**Chlorine-doped crystals screened by substitution energy**

The task: among 13 chlorine-doped crystals, find one whose substitution energy is 3.16 eV, within 0.20 eV. We run PBEsol in VASP for one crystal at a time.

The table below lists the distance to the site's neighbours for every candidate, taken from earlier calculations.

| candidate | crystal structure | defect | mean distance to neighbours (Å) |
|---|---|---|---|
| Mg3ZnO4 | Pmm2 | Cl-doped, cell of 32 atoms | 2.38 |
| Zn2CdTeS2 | P3m1 | Cl-doped, cell of 36 atoms | 2.73 |
| Cd3HgTe4 | P-43m | Cl-doped, cell of 32 atoms | 2.95 |
| RuO2 | P4_2/mnm | Cl-doped, cell of 24 atoms | 2.20 |
| Zr3TiN4 | P4/mmm | Cl-doped, cell of 32 atoms | 2.47 |
| Zn2SeS | R3m | Cl-doped, cell of 32 atoms | 2.55 |
| In2CdSe4 | P-42m | Cl-doped, cell of 28 atoms | 2.70 |
| ZrSiS | P4/nmm | Cl-doped, cell of 24 atoms | 2.73 |
| Zr3CN2 | I4/mmm | Cl-doped, cell of 30 atoms | 2.54 |
| TaNbO5 | Pmc2_1 | Cl-doped, cell of 28 atoms | 2.59 |
| LiFeP | P4/nmm | Cl-doped, cell of 24 atoms | 2.16 |
| MgZn5O6 | P31m | Cl-doped, cell of 36 atoms | 2.40 |
| ZnSe | wurtzite | Cl-doped, cell of 36 atoms | 2.57 |

We can lean on earlier results for chlorine-doped crystals. In those, crystals with a larger distance to the site's neighbours mostly had a lower substitution energy. The choice follows this trend.

The first candidate is Cl-doped TaNbO5. Its substitution energy comes out as 2.87 eV. Too low. The next candidate should have a smaller distance to the site's neighbours. We choose Cl-doped Zn2SeS, whose distance to the site's neighbours is 2.55 Å, and get 1.52 eV. Cl-doped Zn2SeS moved us away from the target. The distance to the site's neighbours alone does not decide the result. The search continues. We are below the target. So we look for a smaller distance to the site's neighbours. Cl-doped Mg3ZnO4, at 2.38 Å, gives 4.57 eV. Draw a straight line through the last two results. It reaches the target near a distance to the site's neighbours of 2.46 Å. The closest remaining candidate is Cl-doped Zr3TiN4 (2.47 Å), and it gives 4.34 eV. The result is too high. We move to a larger distance to the site's neighbours and take Cl-doped Zr3CN2 (2.54 Å). It gives 3.28 eV. It meets the target within the tolerance. We have found our crystal.